Which pressure brings the maximum zone-centre phonon frequency without LO shift of Sr2TiO4 (I4/mmm) to 588 cm⁻¹, give or take 5 cm⁻¹? The calculations below, done with PBEsol in VASP 6.6.1, settle it. Runs were only possible at 0, 5, 10 and 15 GPa, so the answer is limited to those points.

A first run at 10 GPa yields 628 cm⁻¹. Since the value is too high and a single point gives no direction, I tried 15 GPa next, which gives 663 cm⁻¹. The last two results, joined by a straight line, hit the target at roughly 4.3 GPa. So next is 5 GPa, giving 590 cm⁻¹. With that, the target is met within tolerance and no further runs are needed.

For reference, this table lists every run from the steps above, in order.

```
pressure (GPa)  max. phonon at Γ, no LO shift (cm⁻¹)
10                                               628
15                                               663
5                                                590
```